Among 9 crystals that contain carbon, the aim was to find one whose density is 12.9 g/cm³, give or take 0.3 g/cm³. Each candidate was calculated in turn with MACE-MPA-0, using MACE. The table below lists each candidate together with its mean atomic mass, known beforehand.

```
candidate          mean atomic mass (u)
Ta2NbVC2N2 (P3m1)                 69.72
TiTa2VC2 (P3m1)                   80.79
TaC (P-62m)                       96.48
ZrNbCN (P4/mmm)                   52.54
TiMo3C2N2 (P-3m1)                 48.47
HfTi2CN2 (Imm2)                   52.37
Al6As2C3 (R-3m)                   31.62
BC2N (Pmm2)                       12.21
BaCaC2O6 (R-3m)                   29.74
```

Past results for crystals that contain carbon show the mean atomic mass and density rising together for the most part, with a higher mean atomic mass generally meaning a higher density. That shaped the order of the search.

1. The first candidate was Ta2NbVC2N2, with a density of 10.7 g/cm³.
2. That is too low, so the next candidate had a higher mean atomic mass: TiTa2VC2, at 80.79 u. It gave 10.3 g/cm³.
3. TiTa2VC2 went the wrong way, contrary to the rule of thumb, which shows that the mean atomic mass is not the whole story. Being below the target, this pointed towards a higher mean atomic mass, so I took TaC next, with a mean atomic mass of 96.48 u, and got 13.1 g/cm³.

So this is the crystal in question, and the search ended after three runs.